The target is a mean nearest-neighbour distance of 1.972 Å for SrRu2O6 (P-31m), within 0.001 Å. We calculate with PET-MAD-S 1.6+D3(BJ) in UPET to locate the biaxial strain in the (0001) plane that gives it. Runs are available at -4.5, -3, -1.5 and 0 % and at no other setting.

The first run, at 0 %, gives 1.993 Å.
It is known that stretching a crystal usually moves its atoms apart. As the present result is too high, the search continues with −3 % and finds 1.976 Å.
The step helps but not enough. A run further on, at −4.5 %, returns 1.972 Å.
This falls inside the tolerance, and no further run is needed.